**Search for a target band gap among crystals that contain indium**

This record addresses the following question: which of 11 crystals that contain indium has a band gap of 1.5 eV, within 0.1 eV? The band gap is calculated for one candidate at a time with PBEsol in VASP 6.6.1. The geometries used here were obtained from an earlier relaxation with PBE. For every candidate, the mean atomic mass is available in advance, as shown here.

| candidate | mean atomic mass (u) |
|---|---|
| Ga4InBi5 (R3m) | 143.86 |
| InCuGeS4 (I-4) | 54.18 |
| Mn2In8CuAg (P422) | 99.99 |
| AlGa4InN6 (Cm) | 42.06 |
| La2In3Sn2Pb (Pmmm) | 133.36 |
| TaInS2 (P6_3/mmc) | 89.97 |
| In2CdSe4 (I-42m) | 93.99 |
| Sc2InN3 (C2/m) | 41.13 |
| ScGa2InN4 (R3m) | 44.41 |
| ScInO3 (R-3) | 41.55 |
| In3Cu2Au2Sn (Pmm2) | 123.03 |

For crystals that contain indium, earlier results indicate that mean atomic mass and band gap mostly move in opposite directions. Candidates with a higher mean atomic mass are therefore expected to have a smaller band gap. ScInO3 is taken first. Its band gap comes out as 3.0 eV. To bring the result down, a crystal with a higher mean atomic mass is chosen, namely Mn2In8CuAg at 99.99 u, and it yields 0.0 eV. Since the result is below target, AlGa4InN6 is chosen for its lower mean atomic mass of 42.06 u. It gives 1.5 eV. The result is close enough to 1.5 eV, so this is the crystal that was looked for. The search took three runs.